Our task concerns VSn2S6 (P-3m1). We look for the biaxial strain in the (0001) plane at which its density of states near the Fermi level is 0.283 states/eV per atom, within 0.009 states/eV per atom. The calculations use LDA and run in CP2K 2026.2. The crystal structures were relaxed before these calculations. This was done with another method, PBE+D3(BJ). Keep in mind that only a few settings are available. They are -1, 0, +1 and +2 %.

At 0 %, the first calculation yields 0.305 states/eV per atom.

The result is above the target. We do not yet know the direction to move. We try +1 % and get 0.349 states/eV per atom.

The result moved in the wrong direction. The next run is on the other side, at -1 %. It gives 0.258 states/eV per atom.

The search ends without a match. The target is 0.283 states/eV per atom. It lies between the results for -1 % and 0 %, which are neighbouring settings. Neither result is within the tolerance. 0 % comes closest, with 0.305 states/eV per atom. By linear interpolation, the target would be reached at about -0.5 %.